I want the pressure at which RbPb2I5 (I4/mcm) has a band gap of 2.98 eV, to within 0.03 eV. To find it, I run PBE0@PBE calculations in GPAW 26.7.0. I took the crystal structures from earlier relaxations with PBEsol. The settings available to me are 0, 2, 4 and 6 GPa, and nothing in between.

My first calculation is at 0 GPa, and the result is 3.37 eV. Starting from the extreme setting gave a value that is too high, so I move inward to 4 GPa. The result is 3.00 eV. This is within the tolerance, so the search ends here after two runs.